Among 8 crystals of four elements, we seek one whose formation energy equals −0.91 eV/atom within 0.06 eV/atom. The formation energy is computed with WC in SIESTA, for a single candidate per run.

The following table gives the known mean atomic mass of the candidates.

| candidate | structure | mean atomic mass (u) |
|---|---|---|
| HfZn2GeO6 | R3 | 48 |
| Pt2Ru2Si3Ge | Pm | 94 |
| SrGaCuP2 | I-4m2 | 57 |
| ZrSnPb2O6 | P4/mmm | 72 |
| HfTiTaN3 | P3m1 | 75 |
| Zr2HfGeS8 | C222 | 58 |
| Cd3HgTe2S2 | P3m1 | 107 |
| SrCaNb2O6 | P4/mmm | 41 |

To guide the choice, we rely on a trend seen in earlier results for crystals of four elements: where the mean atomic mass is higher, the formation energy is mostly higher as well.

Run 1: ZrSnPb2O6, which gives −2.07 eV/atom.

The value falls short of the target. A candidate with a higher mean atomic mass is Cd3HgTe2S2 (107 u), and its result is −0.38 eV/atom.

A straight line through the last two results puts the target at a mean atomic mass of about 96 u. Of the remaining candidates, Pt2Ru2Si3Ge (94 u) comes nearest. It gives −0.59 eV/atom.

From a linear estimate through the two most recent results, the target should lie at a mean atomic mass of about 74 u. The next candidate is HfTiTaN3, with 75 u, and it gives −1.87 eV/atom.

The search ends here without a match. The results so far and the rule that guided the search indicate that the wanted crystal should have a mean atomic mass between 75 u and 94 u, but none of the untried candidates falls in that range. The closest result came from Pt2Ru2Si3Ge, with −0.59 eV/atom. In all, four runs were made.